The question is at which biaxial strain in the (0001) plane the mean nearest-neighbour distance of Ni3IrSi8 (R-3m) reaches 2.354 Å, within 0.001 Å. Calculations with PBE in CP2K 2026.2 provide the answer. Calculations are available only at -2.4, -1.2, 0, +1.2 and +2.4 %, so the search is confined to these settings.

The search begins at −1.2 %, where the value is 2.362 Å.

It is known that stretching a crystal usually moves its atoms apart. As the result so far was too high, the search continued with −2.4 %, yielding 2.354 Å.

This is close enough to the target of 2.354 Å, and the search ended after two runs.